# The strain along [0001] under uniaxial stress at which SiO2 (P6_222) attains a prescribed band gap

At which strain along [0001] under uniaxial stress does SiO2 (P6_222) reach a band gap of 6.15 eV, within 0.01 eV? This is answered with TPSS calculations in Quantum ESPRESSO 7.5. Structure relaxation had been done separately with r2SCAN. Only the settings 0, +1, +2 and +3 % are available for calculation.

A first calculation at 0 % gives 6.21 eV. A value that is too high at the end of the range leaves only one direction open. This was the case for the first run. The next run used +2 %. The calculation gave 6.15 eV. This result matches the target of 6.15 eV within the tolerance. The search ends here, after two runs.